**Adjustment of the mean nearest-neighbour distance of LaLuO3 (P3m1) by variation of the biaxial strain in the (0001) plane**

The mean nearest-neighbour distance of LaLuO3 (P3m1) is to be brought to 2.275 Å, within 0.001 Å, by choice of the biaxial strain in the (0001) plane. Runs at several settings are calculated with SevenNet-0 in SevenNet 0.13.0. Runs can be performed at the following settings only: -2.4, -1.6, -0.8 and 0 %.

The search is started at −0.8 %, where 2.281 Å results. It is known that stretching a crystal usually moves its atoms apart. With the current value too high, the search was therefore moved to −1.6 %, which gave 2.278 Å. A straight line through the last two runs reaches the target at about −2.40 %. The nearest available setting, −2.4 %, gives 2.273 Å. No available setting gives a result within the tolerance. The target of 2.275 Å lies between the results for the neighbouring settings −2.4 % and −1.6 %, but neither result is close enough. The closest is −2.4 %, with 2.273 Å. A straight line between the two results reaches 2.275 Å at about −2.08 %.